To find which of 12 crystals of space group Pc comes within 6 GPa of a bulk modulus of 309 GPa, I ran PET-OMAD-S in UPET 0.3.1 for one candidate at a time.

Below is the volume per atom of each candidate, taken from earlier calculations.

| candidate | volume per atom (Å³) |
|---|---|
| CdSe2C2 | 16.8 |
| SrCaZnWO6 | 12.0 |
| Os2P2NCl | 13.7 |
| GeSeS | 25.1 |
| AlGaIn2Sb2As2 | 28.5 |
| Mg2SiGeN4 | 11.2 |
| PdPtSiGe | 15.4 |
| Al3Ga3Sb2As2P2 | 23.8 |
| TaNbN2 | 10.7 |
| MgCdSeS | 25.3 |
| ZnSe2C2 | 15.1 |
| HfTiS4 | 18.5 |

In earlier results for crystals of space group Pc, the bulk modulus was mostly lower where the volume per atom was larger. I took this as the guide for the search.

1. I started with GeSeS. Its bulk modulus comes out as 18 GPa.
2. Too low. I moved to a smaller volume per atom with TaNbN2 (10.7 Å³), which gives 306 GPa.

That meets the target of 309 GPa, and the search stops after two runs.